# Which of the crystals that contain zinc has the wanted minimum optical phonon frequency

We want a crystal with a minimum optical phonon frequency of 98 cm⁻¹, to within 2 cm⁻¹, from a list of 12 crystals that contain zinc. The calculations, with PBEsol in VASP 6.6.1, go one candidate at a time. The starting point is the volume per atom of each candidate, which earlier calculations have already supplied:

| candidate | structure | volume per atom (Å³) |
|---|---|---|
| ZnNi | P4/mmm | 11.50 |
| Zn2Ni2SbAs | P4mm | 14.61 |
| ZnBeTe2 | Pmc2_1 | 24.88 |
| Zn3CdF8 | C2/m | 12.48 |
| LaZn2SbO6 | R-3 | 13.48 |
| K4ZnP2 | R-3m | 33.30 |
| MgZn3O4 | Pmm2 | 11.84 |
| LaZnAgAs2 | P3m1 | 22.00 |
| Ca2ZnP2 | I4/mmm | 25.13 |
| ZnCd3Te2Se2 | P3m1 | 29.61 |
| Zr2ZnPd | Heusler | 18.12 |
| Ac2ZnSn | Heusler | 30.80 |

For crystals that contain zinc, earlier results suggest a useful rule: where the volume per atom is larger, the minimum optical phonon frequency is mostly lower. This helps decide which candidate to try. The first candidate is Zr2ZnPd, whose minimum optical phonon frequency comes out at 79 cm⁻¹. The last result lies below the target, which calls for a smaller volume per atom. The candidate LaZn2SbO6, at 13.48 Å³, yields 97 cm⁻¹. With this, the target of 98 cm⁻¹ is met within the tolerance, and the search among the crystals is over.